Crystals that contain fluorine screened by minimum direct gap

Among 9 crystals that contain fluorine, one with a minimum direct gap of 3.60 eV, within 0.20 eV, was sought. Each candidate was calculated in turn with PBE in FLEUR. The structures used here had first been relaxed with PBEsol. The mean atomic mass was available for all candidates before the search and is shown in the following table.

| candidate | structure | mean atomic mass (u) |
|---|---|---|
| BaAgTeF | P4/nmm | 98 |
| ZnCdF4 | Cmmm | 42 |
| NaF | rock salt | 21 |
| LaOF | half-Heusler | 58 |
| La2Br3F3 | P-6 | 72 |
| Na3Ag2F5 | R-3m | 38 |
| Na2ClF | R-3m | 25 |
| LiMgF3 | cubic perovskite | 18 |
| Na2BrF | R-3m | 36 |

The choice of the next candidate was guided by earlier results for crystals that contain fluorine: in these, a higher mean atomic mass was mostly found together with a smaller minimum direct gap.

The search began with LaOF, whose minimum direct gap came out as 4.99 eV.

Since the value was too high, La2Br3F3 was calculated next, as its mean atomic mass of 72 u was higher. The result was 3.67 eV.

This crystal satisfied the target within the tolerance, and no further candidates were checked.